Calculations with PBE in VASP are made for one candidate after another, to find which of 12 films with (001) faces that contain titanium has a density of states near the Fermi level of 2.329 states/eV per atom within 0.020 states/eV per atom.

The table below lists the mean nearest-neighbour distance for each candidate, taken from earlier calculations.

| candidate | crystal structure | film | mean nearest-neighbour distance (Å) |
|---|---|---|---|
| Ti2NbN3(001) | Immm | 9.2 Å | 2.0817 |
| Ti2Pd3(001) | Cmcm | 9.3 Å | 2.5962 |
| TiNbN2(001) | I4_1/amd | 8.7 Å | 2.1273 |
| TiAl2(001) | I4_1/amd | 17.9 Å | 2.7348 |
| TiSi2(001) | Fddd | 4.3 Å | 2.4782 |
| Ti4Si3Sn(001) | – | 10 Å, Sn at the surface | 2.5323 |
| Ti(001) | fcc | 6.2 Å | 2.7989 |
| Ti2N(001) | I4_1/amd | 4.4 Å | 2.0971 |
| TiTa2Si4Ge2(001) | C222 | 6.7 Å | 2.5940 |
| Ti3Te4(001) | C2/m | 18.6 Å | 2.7050 |
| Ti2Nb3C5(001) | – | 11 Å, Ti at the surface | 2.1511 |
| TiNiSi(001) | Pnma | 10.5 Å | 2.3978 |

Within films with (001) faces that contain titanium, earlier data show that crystals with a larger mean nearest-neighbour distance mostly also have a higher density of states near the Fermi level. This is used to direct the search.

The search begins with Ti2NbN3(001). Its density of states near the Fermi level is calculated as 0.427 states/eV per atom. The result falls short of the target, so the search turns to a larger mean nearest-neighbour distance. With Ti(001), whose mean nearest-neighbour distance is 2.7989 Å, the value is 2.323 states/eV per atom. This lies within the tolerance of the target, and the crystal is the one looked for. The search ends after two runs.